Using PET-OMat-S in UPET 0.3.1, we search for the pressure that brings the volume per atom of In2Ge2O7 (C2/m) to 13.156 Å³, accepting any result within 0.050 Å³. The available settings are 0, 3, 6 and 12 GPa, and any answer must come from this list.

The search begins at 0 GPa, with a result of 13.488 Å³.

Our current value was too high. Physics helps here: pressure lowers the volume per atom. That fixes the side of the next setting, 6 GPa, and the run there gave 12.907 Å³.

From a linear estimate through the last two points, the target lies near 3.4 GPa. We ran the closest available setting, 3 GPa, and obtained 13.187 Å³.

This result is inside the tolerance, so the search is complete.